**Selecting from crystals of space group P-3m1 by mean nearest-neighbour distance**

This search goes through 8 crystals of space group P-3m1 to find one whose mean nearest-neighbour distance is 2.7069 Å, within 0.0200 Å. Candidates are run one at a time with MACE-MPA-0 in MACE. The following table gives the known mean atomic mass of each candidate.

| candidate | mean atomic mass (u) |
|---|---|
| Zr3HfN4 | 63.5 |
| Ti5NbN6 | 34.7 |
| CuIr | 127.9 |
| NbV2B3 | 37.9 |
| CoAgSn2 | 101.1 |
| HfWN2 | 97.6 |
| BaCaGa4P4 | 58.0 |
| LaCd2Ge2 | 101.8 |

Earlier results for crystals of space group P-3m1 show that those with a higher mean atomic mass mostly have a larger mean nearest-neighbour distance. This guides which candidate to try next. The first candidate is NbV2B3, and its mean nearest-neighbour distance comes out as 2.1814 Å. Too low, so we choose a higher mean atomic mass. The next candidate is CoAgSn2 (101.1 u), which gives 2.6367 Å. Drawing a straight line through the last two results, we expect the target near a mean atomic mass of 110.8 u. The closest remaining candidate is LaCd2Ge2 at 101.8 u, which gives 2.8459 Å. At this point the search has run out of useful candidates. Based on what we have computed and on the rule we followed, the wanted crystal should have its mean atomic mass somewhere between 101.1 u and 101.8 u. None of the remaining candidates does. The closest we came was CoAgSn2, with 2.6367 Å.